Using SevenNet 0.13.0 and SevenNet-l3i5, a series of runs was performed on CaMnPb2 (I4/mmm) to locate the biaxial strain in the (001) plane at which its mean nearest-neighbour distance equals 3.119 Å within 0.002 Å. Results can be obtained at -1, 0, +1 and +2 %, but not at intermediate or further settings.

The first run, at 0 %, gives 3.098 Å. So far the value is too low. It is known that stretching a crystal usually moves its atoms apart. The search therefore continues with +1 %, and the result is 3.109 Å.

A straight line through the last two runs reaches the target at about +1.9 %. The nearest available setting, +2 %, gives 3.118 Å. As this lies within the tolerance around the target value, 3.119 Å, the search stops here after three runs.